At which biaxial strain in the (001) plane does the band gap of B4PN3 (Cm) come to 1.822 eV? We accept results within 0.030 eV. The calculations use HSE06@PBE in GPAW. Before these calculations, the structures had been relaxed with a different method, PBEsol. Only the following settings are possible for the runs: -1.5, -0.75, 0, +0.75 and +1.5 %.

The first run is at -0.75 %. It gives 1.989 eV. The value is too high. With only one run, we do not know which direction helps. We try +0.75 % next and get 2.335 eV. A linear estimate from the last two runs gives about -1.47 %. The closest setting we have is -1.5 %. The run there gives 1.808 eV. This is within the tolerance, and the search is finished.

Every run from the steps above appears in the table below, with the first run at the top.

| strain (%) | band gap (eV) |
|---|---|
| -0.75 | 1.989 |
| 0.75 | 2.335 |
| -1.5 | 1.808 |